To identify, among 12 crystals that contain indium, a crystal with a maximum zone-centre phonon frequency without LO shift of 118 cm⁻¹ to within 10 cm⁻¹, WC calculations in GPAW are carried out for one candidate after another.

The mean atomic mass is already known for every candidate and is listed in the following table.

```
candidate     structure  mean atomic mass (u)
LiInAg2         Heusler                  84.4
LiInSe2           P-4m2                  69.9
AlInAsP            Pmm2                  61.9
ScInO3             P3m1                  41.6
InB3P4            P-43m                  33.9
In2Ge      antifluorite                 100.8
InAgSe2           P-4m2                  95.2
AlIn3As4          P-43m                  83.9
InCuSe2           P-4m2                  84.1
KInSe2            P-4m2                  78.0
TiIn             P4/mmm                  81.3
AlInSbAs           Pmm2                  84.6
```

Earlier results for crystals that contain indium show that those with a higher mean atomic mass mostly have a lower maximum zone-centre phonon frequency without LO shift, and this guides the choice of candidate.

The first candidate is InAgSe2, whose maximum zone-centre phonon frequency without LO shift comes out at 205 cm⁻¹. The next candidate, In2Ge, has a higher mean atomic mass, namely 100.8 u, since the last result was too high. Its value is 120 cm⁻¹. The result agrees with the target of 118 cm⁻¹ to within the tolerance, so this crystal is the one required.